MgZr2TiBi2 (Immm): adjusting biaxial strain in the (001) plane to reach a given density

For MgZr2TiBi2 (Immm) I look for the biaxial strain in the (001) plane that brings the density to 7.85 g/cm³ within 0.02 g/cm³. The runs are PBE calculations done in VASP. Calculations can be done at -1, 0, +1 and +2 % and at no other settings.

I start at +1 % and obtain 7.97 g/cm³. The value so far is too high. Since stretching a crystal usually lowers its density, I move to +2 %, which gives 7.86 g/cm³. With this value inside the tolerance, the search is complete after two runs.